# YScAl2O6 (P2_1/c): finding the pressure for a given density

Question: at which pressure does the density of YScAl2O6 (P2_1/c) reach 4.391 g/cm³, within 0.010 g/cm³? Calculations with PET-OMAD-S+D3(BJ) in UPET answer it. Only the following settings are available: 0, 2.5, 5 and 7.5 GPa.

Start at 0 GPa. Result: 4.262 g/cm³. Because pressure raises the density and the current value is too low, the next setting to try is 2.5 GPa. This yields 4.332 g/cm³. From the last two runs, a straight line puts the target at about 4.6 GPa. At 5 GPa the value is 4.398 g/cm³. This lies within the tolerance. The search ends.